Calculations with PET-MAD-S 1.6+D3(BJ) in UPET serve to find the strain along [010] under uniaxial stress that brings the volume per atom of Ba2LaNbO6 (C2/m) to 16.083 Å³, to within 0.010 Å³. Calculations are available only at -1, 0, +1 and +2 %, so the answer must be chosen from these settings.

The search begins at 0 % with a value of 16.007 Å³. The value so far is too low. Since stretching a crystal usually gives it more volume, the next run uses +1 %, which gives 16.078 Å³. The target of 16.083 Å³ is thereby reached within the tolerance, after two runs in total.